**Search among crystals that contain molybdenum for a set minimum direct gap**

Search among 10 crystals that contain molybdenum for a minimum direct gap of 1.45 eV, tolerance 0.02 eV. Method: PBE+D3(BJ) in GPAW 26.7.0, one candidate per run.

The candidates and their volume per atom, as found in earlier calculations, are as follows.

| candidate | structure | volume per atom (Å³) |
|---|---|---|
| WMo3Se2S6 | Pm | 17.9 |
| W3MoTe2Se6 | Pm | 21.5 |
| MoTeSe | P6_3mc | 21.7 |
| WMoS4 | P-6m2 | 17.3 |
| WMo2SeS5 | P3m1 | 17.6 |
| MoSe2 | P6_3/mmc | 19.7 |
| Mo4Se7S | P3m1 | 19.4 |
| W3MoS8 | Pmm2 | 17.4 |
| WMoSe4 | Pm | 20.2 |
| WMoS4 | Pm | 17.3 |

Guide for the choice: among crystals that contain molybdenum, a larger volume per atom has mostly come with a smaller minimum direct gap in earlier results.

We start with Mo4Se7S. Result: 0.99 eV. The value falls short. A crystal with a smaller volume per atom should help. WMoS4 (P-6m2), at 17.3 Å³, gives 1.53 eV. Linear estimate from the last two results: volume per atom near 17.6 Å³. Closest remaining candidate: WMo2SeS5, at 17.6 Å³. Result: 1.45 eV. This is the crystal that was looked for. The search ends after three runs.